# Finding a crystal with a target density among crystals of space group Pm-3m

The aim is to find, among 10 crystals of space group Pm-3m, a crystal whose density is 10.88 g/cm³ to within 0.20 g/cm³. The density was computed with PBEsol in the unnamed plane-wave code, one candidate at a time. We list below the mean atomic mass of all candidates, which is known beforehand.

| candidate | mean atomic mass (u) |
|---|---|
| Li3TeH | 29.89 |
| Ca3SnO | 50.99 |
| Tl | 204.38 |
| Na3TeH | 39.52 |
| Ti3AlC | 36.52 |
| Mn3GaN | 49.71 |
| Ni | 58.69 |
| Ba3PbO | 127.04 |
| ZnNi3N | 51.09 |
| Ga3InC | 67.20 |

Among crystals of space group Pm-3m, a higher mean atomic mass mostly goes with a higher density, according to earlier results. This guides which candidate to try next.

1. The first candidate is Ti3AlC, whose density comes out as 4.27 g/cm³.
2. The value lies below the target. A crystal with a higher mean atomic mass is therefore next: Tl, whose mean atomic mass is 204.38 u. It gives 10.97 g/cm³.

This crystal satisfies the target of 10.88 g/cm³, which ends the search.